The band gap of crystals that contain selenium and the search for a set value

The search covers 14 crystals that contain selenium. Target: a band gap of 0.66 eV, within 0.09 eV. Each run is one rSCAN calculation in GPAW 26.7.0 for one candidate.

The table below gives the mean atomic mass of all candidates. These values are known beforehand.

```
candidate             mean atomic mass (u)
Zn2SeS (P-4m2)                        60.4
Zn4Se3S (P-43m)                       66.3
ZnHgTeSe (R3m)                       118.1
Ga4TeSeS2 (Pm)                        68.7
ZrSeO (half-Heusler)                  62.1
Li2Se (antifluorite)                  31.0
Cd3Te2Se (P3m1)                      111.9
In2Se (Pn-3m)                        102.9
SrAg2Se2 (P-3m1)                      92.3
Cd2TeSe (P-4m2)                      107.8
CdSe (zinc blende)                    95.7
Zn3Te2Se (P3m1)                       88.4
AlInSe2 (P4/mmm)                      74.9
CuBSeS (P-4)                          46.3
```

For crystals that contain selenium, a higher mean atomic mass mostly means a smaller band gap. We use this to choose the next candidate. We calculate Cd2TeSe first. It gives 0.88 eV. Too high. We move to a higher mean atomic mass and pick Cd3Te2Se, whose mean atomic mass is 111.9 u. This gives 0.70 eV. This is the crystal we wanted. It took two runs.